**Biaxial strain in the (001) plane needed for a chosen strain normal to the plane in Si3Sn2 (Cm)**

We look for the biaxial strain in the (001) plane at which Si3Sn2 (Cm) has a strain normal to the plane of 0.647 %, within 0.200 %. The runs use PET-OMat-S in UPET 0.3.1. Calculations exist for -2, -1, +1 and +2 % and for no other settings.

At +2 %, the first run gives −1.474 %.

The current value is too low, and a crystal that is stretched in a plane usually gets thinner across it. We therefore try −1 % and get 0.786 %. At −1 %, the value is 0.786 %, close enough to 0.647 %. Total: two runs.